The mean nearest-neighbour distance of In2Ag2Au (Aea2) is to be brought to 2.68 Å (tolerance 0.01 Å) by varying the pressure. Each run uses PBEsol in VASP. Runs can be set up at 0, 2, 4 and 8 GPa. Intermediate settings are not possible.

Starting at 0 GPa, the result is 2.75 Å. Value too high at this point. Because pressure usually brings the atoms closer together, the correction points toward 2 GPa. Run at 2 GPa: 2.72 Å. A linear estimate gives about 4.7 GPa. Run at 4 GPa, nearest possible: 2.71 Å. A straight line through the last two runs reaches the target at about 10.0 GPa. Nearest available setting 8 GPa: 2.67 Å. That meets the target 2.68 Å within tolerance. Search stopped after four runs.

The table gives every run in order of execution.

```
pressure (GPa)  mean nearest-neighbour distance (Å)
0                                              2.75
2                                              2.72
4                                              2.71
8                                              2.67
```